This section determines, by PBEsol calculations in Quantum ESPRESSO, the strain along [0001] under uniaxial stress that brings the phonon-limited electron mobility at 300 K along the stress of GaN (wurtzite) to 1204.97 cm²/(V s) with a tolerance of 30.00 cm²/(V s). For the mobility, the bands were fitted to HSE06 in VASP, and the electron–phonon couplings come from a GGA in Quantum ESPRESSO. The set of permitted settings is limited to -1.6, -0.8, 0, +0.8 and +1.6 %, and any run must use one of these.

At +0.8 %, the starting point, the result is 1629.64 cm²/(V s).

That is too high, but which way to go is not yet known from one run. A trial at -0.8 % gives 1377.01 cm²/(V s).

On a linear estimate from the two most recent runs, the target lies near -1.89 %. A run at -1.6 %, the nearest available setting, gives 1219.19 cm²/(V s).

This falls within tolerance, so the search is complete after three runs.